## Finding the biaxial strain in the (0001) plane at which Hf8C5 (R-3m) reaches a target in-plane stress

At which biaxial strain in the (0001) plane does the in-plane stress of Hf8C5 (R-3m) come to -3.45 GPa, within 0.60 GPa? This was determined from SevenNet-0 calculations in SevenNet 0.13.0. Only the settings -2, -1, +1 and +2 % are accessible in the present set of runs.

At +1 %, the initial calculation yields 2.97 GPa.
At this stage the result was too high. It is known that more stretching needs more tensile stress, so -1 % was chosen next, giving -3.16 GPa.
No further settings were tried, as this value falls within the tolerance. The search thus required two runs.